# The mean nearest-neighbour distance of TiC (rock salt) as a function of pressure

Calculations with r2SCAN, run in VASP, are used to locate the pressure at which the mean nearest-neighbour distance of TiC (rock salt) comes to 2.156 Å, with a tolerance of 0.001 Å. Calculations are available at 0, 2, 4 and 8 GPa and at no other settings.

Starting at 0 GPa gives a value of 2.166 Å. So far the result is too high. It is known that pressure usually brings the atoms closer together, and this points the search toward 4 GPa. The value there is 2.156 Å. The target of 2.156 Å is thereby met within the tolerance, after two runs in all.